For YAl3In2N6 (Cm), we vary the biaxial strain in the (001) plane and calculate the in-plane stress with PET-OMat-S in UPET until it meets -2.39 GPa, within 0.30 GPa. The available runs cover -1, -0.5, +0.5 and +1 % and no other settings.

The first run, at -0.5 %, gives -1.27 GPa. The value so far is too high. Since more stretching needs more tensile stress, the search moves to -1 %, which gives -2.57 GPa. With the result inside the tolerance around the target of -2.39 GPa, the search finishes after two runs.